Among 9 films with (110) faces that contain fluorine, one with an ionisation energy of 8.5 eV within 0.1 eV is sought. r2SCAN calculations in VASP 6.6.1 treat one candidate at a time.

Earlier calculations give the mean nearest-neighbour distance of each candidate, listed below.

| candidate | crystal structure | film | mean nearest-neighbour distance (Å) |
|---|---|---|---|
| Rb2NaCoF6(110) | Fm-3m | 6.1 Å | 2.114 |
| CsKF2(110) | P4/mmm | 5.7 Å | 2.698 |
| Cs2PtF6(110) | Fm-3m | 6.3 Å | 2.199 |
| SrF2(110) | fluorite | 8.2 Å | 2.439 |
| Rb2SiF6(110) | Fm-3m | 8.9 Å | 1.968 |
| ZnF2(110) | rutile | 10.2 Å | 1.984 |
| LiF(110) | rock salt | 10.1 Å | 1.934 |
| NaF(110) | rock salt | 11.3 Å | 2.253 |
| RbNaF2(110) | P4/mmm | 5.3 Å | 2.411 |

Earlier results for films with (110) faces that contain fluorine show that those with a larger mean nearest-neighbour distance mostly have a lower ionisation energy. This trend guides the choice of candidates, and it applies only to films with (110) faces that contain fluorine. The first candidate is CsKF2(110), with an ionisation energy of 5.5 eV. The next candidate, Rb2SiF6(110), has a smaller mean nearest-neighbour distance of 1.968 Å and gives 8.5 eV. This crystal is the one that was looked for. No further candidates are checked.